Among 11 crystals that contain aluminium, the aim is to find a crystal with an effective hole mass of 0.55 mₑ, within 0.04 mₑ. The calculations use PBEsol in FLEUR and treat one candidate at a time. Earlier calculations provide the minimum direct gap for every candidate, as listed in the table.

```
candidate,minimum direct gap (eV)
AlInS3 (R3c),1.7
Al4SbAs2P (Pmm2),0.7
AlGaAsP (P3m1),1.2
YAlO3 (Imma),4.4
Al3SbAsP (P3m1),0.6
GaAlP2 (P-4m2),1.5
AlP (wurtzite),2.3
Sc8AlInN10 (P4/m),0.6
LuYAl2O6 (P-3m1),3.9
Sc2AlGaO6 (R3),4.5
Ga3AlN4 (P3m1),2.3
```

The search is guided by earlier results for crystals that contain aluminium, in which those with a larger minimum direct gap mostly also have a larger effective hole mass.

The first candidate is Sc8AlInN10, and its effective hole mass comes out as 0.41 mₑ. With the value too low, a candidate with a larger minimum direct gap follows. Al4SbAs2P, whose minimum direct gap is 0.7 eV, gives 0.35 mₑ. Against the rule of thumb, Al4SbAs2P took the result further from the target. The minimum direct gap is therefore not all that matters, and the search proceeds. With the value too low, a candidate with a larger minimum direct gap follows. AlGaAsP, whose minimum direct gap is 1.2 eV, gives 0.21 mₑ. For AlGaAsP, the value moved away from the target. The minimum direct gap is evidently not the only factor, and the search continues. With the value too low, a candidate with a larger minimum direct gap follows. Ga3AlN4, whose minimum direct gap is 2.3 eV, gives 0.55 mₑ. With this, the search has found the crystal it was looking for after four runs.